**Finding a crystal with a given band gap among crystals of space group Ima2**

Which of 11 crystals of space group Ima2 has a band gap of 0.48 eV, within 0.06 eV? To answer this, PBEsol calculations are run in VASP on one candidate after another.

For each candidate, the mean nearest-neighbour distance is already known from earlier calculations. These values are listed below.

| candidate | mean nearest-neighbour distance (Å) |
|---|---|
| GaBSO2 | 1.6682 |
| TiSnN2 | 1.9960 |
| AlCuSn | 2.6398 |
| HfWSi | 2.5906 |
| ZrTaSi | 2.6541 |
| CO2 | 1.3858 |
| InAlSb2 | 2.7082 |
| SnCN2 | 1.6842 |
| AlGa2InAsP3 | 2.4013 |
| Al2SbAs | 2.5223 |
| TiTaSi | 2.5665 |

Earlier results for crystals of space group Ima2 indicate that a larger mean nearest-neighbour distance mostly goes together with a smaller band gap. The choice of candidates was based on this. The first calculation is made for TiSnN2 and gives 0.98 eV. With the result too high, AlGa2InAsP3 is chosen next for its larger mean nearest-neighbour distance of 2.4013 Å. It gives 1.06 eV. Against the rule of thumb, AlGa2InAsP3 lies further from the target than the previous candidate. Evidently the mean nearest-neighbour distance is not all that counts, and further candidates are considered. Since the result lies above the target, the next candidate should have a larger mean nearest-neighbour distance. This is Al2SbAs, with 2.5223 Å, and its calculation gives 0.45 eV. This crystal is therefore the one that was sought, found after three runs.